10 crystals that contain sulfur are candidates. Target longitudinal speed of sound: 4.44 km/s, within 0.07 km/s. Each is calculated in turn with PET-OMat-S in UPET 0.3.1. Known mean atomic mass of the candidates:

| candidate | structure | mean atomic mass (u) |
|---|---|---|
| TiMo2SnS8 | C2/m | 51.25 |
| In2NiS4 | spinel | 59.51 |
| Li3NbS4 | P-43m | 30.25 |
| MgCo2Sn2S2 | C2/m | 63.39 |
| ZnHgS2 | P6_3mc | 82.52 |
| Cd5Te2S3 | R3m | 91.34 |
| NaZrS2 | R3m | 44.58 |
| Li8Se3S | Pm-3m | 27.04 |
| Hg4TeS3 | P-43m | 128.27 |
| ZnCuS2 | C2/m | 48.26 |

In earlier results for crystals that contain sulfur, the longitudinal speed of sound is mostly lower when the mean atomic mass is higher. This is used to pick candidates.

The first candidate, MgCo2Sn2S2, gives 4.24 km/s.

The value lies below the target, and a candidate with a lower mean atomic mass is taken: TiMo2SnS8 (51.25 u), which gives 4.24 km/s.

The result is too low, so NaZrS2 follows, its mean atomic mass lower at 44.58 u. Result 5.19 km/s.

The last two results, joined by a straight line, reach the target at a mean atomic mass of approximately 49.85 u. The next candidate is therefore ZnCuS2 (48.26 u), giving 4.38 km/s.

It is within tolerance, so this is the crystal sought.